This search looks for a crystal with a density of 4.678 g/cm³, within 0.300 g/cm³, among 13 crystals of space group R3m. The density is calculated with PET-OMat-S in UPET, one candidate at a time.

The table below gives the known mean atomic mass of each candidate.

```
candidate     mean atomic mass (u)
ZrWMoC2                       79.0
ScB4N5                        15.8
Co2NiRuSi8                    41.9
Si3C2                         21.7
Al2In5Sb2As5                  89.0
B2PN                          16.7
Co3Cu3Sn2                     75.6
Mg3Cd2TeS4                    55.4
Co3Sn2SeS                     75.0
Ti3Co8Mo                      59.3
HfTaCN                        96.4
Ga5As4P                       67.9
ZrHfWMo3                     123.6
```

The choice of candidates is guided by earlier results for crystals of space group R3m. In these, the density is mostly higher when the mean atomic mass is higher.

The search starts with B2PN. The result is 3.141 g/cm³.

The value falls short of the target. A crystal with a higher mean atomic mass is chosen next: Si3C2, at 21.7 u. It gives 3.053 g/cm³.

The rule of thumb fails for Si3C2, whose result moved away from the target. This shows that the mean atomic mass does not explain everything. The search proceeds. Since the value is too low, the next crystal needs a higher mean atomic mass. Mg3Cd2TeS4 has a mean atomic mass of 55.4 u. Its calculated value is 3.519 g/cm³.

This result is too low. The next candidate therefore has a higher mean atomic mass. It is Ga5As4P, with a mean atomic mass of 67.9 u. Its result is 4.860 g/cm³.

The target of 4.678 g/cm³ is met by this crystal. The search stops after four runs.